At which pressure does the lattice parameter c of Al3InN4 (P3m1) come to 10.223 Å, within 0.010 Å? Calculations with PBEsol in VASP 6.6.1 are used to answer this. Calculations are available only at the following settings: 0, 5, 10 and 15 GPa.

The search begins at 0 GPa, which gives 10.461 Å. Because pressure usually shortens the lattice parameters, a value that is too high points the search towards 10 GPa, where the result is 10.298 Å. On a straight line through the two latest runs, the target falls at about 14.6 GPa. At 15 GPa, the nearest setting, the value is 10.228 Å. This value is acceptable, being within the tolerance, and the search concludes with three runs in all.